We want to find the biaxial strain in the (10-10) plane at which the strain normal to the plane of LuCuSn (P6_3mc) reaches 0.499 %, within 0.100 %. To answer this, we run calculations with PBEsol in GPAW. The calculations are possible at -1.6, -0.8, +0.8 and +1.6 % and at no other setting.

At +1.6 %, our first run yields -1.020 %. The current value is too low, and a crystal that is stretched in a plane usually gets thinner across it. The next setting is therefore -0.8 %. It returns 0.538 %.

This lies within the tolerance of the target, so the search ends after two runs. An interpolation between the runs gives about -0.740 % as the setting for exactly 0.499 %.